# Which biaxial strain in the (0001) plane gives Zr2PtS6 (P-31m) the reflectance at 589 nm we want

Here's the question. At what biaxial strain in the (0001) plane does the reflectance at 589 nm of Zr2PtS6 (P-31m) reach 39.19 %, within 0.07 %? We answer it with rev-vdW-DF2 calculations in VASP 6.6.1. The choices are -1, 0, +1 and +2 %. Those are the only settings we can run.

First run: 0 %. Result: 40.04 %. The value is too high. To see which way it moves, we need a second run. At -1 % it's 40.54 %.

The straight line through the last two results reaches the target near +1.7 %. So next is +2 %, the closest we have. That gives 39.17 %. That is close enough to 39.19 %. The search is done after three runs.